The question is at which thickness of a hydrogen-capped film with (10-10) faces the band gap of SiGe (wurtzite) reaches 1.150 eV, within 0.020 eV. Calculations with PBE in SIESTA are used to answer it. Prior to these calculations, all structures had been relaxed using PBEsol. No settings other than 6.8, 10.2, 13.6 and 16.9 Å could be computed in this series.

A first calculation was made at 13.6 Å. It gave 0.802 eV.

The value falls short of the target, and one run alone does not indicate the direction. A second run at 16.9 Å gave 0.729 eV.

The change was in the wrong direction. A run at 10.2 Å, on the opposite side, gave 0.922 eV.

Since the last step did not go far enough, 6.8 Å was tried next. The result was 1.148 eV.

The target is thus met within the tolerance, and the search concludes.